### Band gap of YGaN2 (P-4m2) as a function of biaxial strain in the (001) plane

For YGaN2 (P-4m2), the question is which biaxial strain in the (001) plane gives a band gap of 0.456 eV within 0.006 eV. Each run is a PBEsol calculation in VASP 6.6.1. The answer is limited to the computed settings, which are -3, -2, -1 and 0 %.

The first run, at 0 %, gives 0.373 eV.

Because the first run, at the end of the range, gave too low a value, all remaining candidates lie on one side. The next is -1 %, with a result of 0.415 eV.

Drawing a straight line through the last two runs puts the target near -2.0 %. The closest available setting is -2 %, which gives 0.455 eV.

The result meets the target of 0.456 eV within the tolerance. The search is complete.